Finding the strain along [110] under uniaxial stress that gives BaS (rock salt) a wanted volume per atom

At which strain along [110] under uniaxial stress does BaS (rock salt) have a volume per atom of 32.058 Å³, within 0.020 Å³? To find out, we run PET-OMAD-S calculations in UPET 0.3.1 at several settings. Here the available settings are -1, 0, +1 and +2 %, and results exist for no others.

At 0 %, the first run gives a value of 31.938 Å³.

The result up to now is too low. It is known that stretching a crystal usually gives it more volume, so the setting should be changed in that sense, and we therefore try +2 %, obtaining 32.164 Å³.

Taking the last two runs as points on a straight line puts the target at roughly +1.1 %. Running at +1 %, as near to that as the settings allow, gives 32.053 Å³.

Since this lies within the tolerance of the target value, we stop here, having made three runs in total.